For ZrAlCN (P4/mmm), the biaxial strain in the (001) plane giving a mean nearest-neighbour distance of 2.1935 Å within 0.0030 Å is located with PBEsol calculations in VASP. Calculations are available only at -1.5, -0.75, 0, +0.75 and +1.5 %.

The first run, at 0 %, gives 2.2090 Å.

The current value is too high, and stretching a crystal usually moves its atoms apart. Accordingly, -1.5 % is tried next and yields 2.1759 Å.

A linear estimate from the last two runs puts the target at about -0.70 %. The nearest setting available is -0.75 %, which gives 2.1924 Å.

The result matches the target of 2.1935 Å within tolerance, and no further runs are needed.